### Search among crystals that contain sulfur for a target density

Which of 11 crystals that contain sulfur has a density of 5.3 g/cm³, within 0.1 g/cm³? We calculate the density for one candidate at a time, with HSE06 in the unnamed code. The mean atomic mass is available for all candidates:

| candidate | mean atomic mass (u) |
|---|---|
| ZnAg2SnS4 (I-42m) | 66.01 |
| MgCdS2 (P-4m2) | 50.21 |
| In2CuAgS4 (I-4) | 66.16 |
| AlGaW2S8 (Cm) | 60.07 |
| In2Cu2TeSeS2 (P1) | 78.43 |
| Pb5SeS4 (C2/m) | 124.32 |
| Ga2TeSeS (Cc) | 75.62 |
| GaCdCuS3 (Cm) | 56.98 |
| In2Cu2SeS3 (C2) | 66.49 |
| Ga2CuAgTe2SeS (P1) | 84.64 |
| Zn4SeS3 (Pmm2) | 54.58 |

For crystals that contain sulfur, earlier results link a higher mean atomic mass mostly to a higher density. The next candidate is chosen accordingly. Run 1, Pb5SeS4: 7.6 g/cm³. The result is above the target, so the next candidate has a lower mean atomic mass. Ga2TeSeS, at 75.62 u, gives 4.5 g/cm³. A straight line through the last two results puts the target at a mean atomic mass of about 88.19 u. Of the remaining candidates, Ga2CuAgTe2SeS comes nearest (84.64 u) and gives 5.5 g/cm³. The last two results, joined by a straight line, point to a mean atomic mass near 82.84 u. Among those left, In2Cu2TeSeS2 at 78.43 u is closest, and it gives 5.3 g/cm³. This is the crystal that was looked for, and the search ends.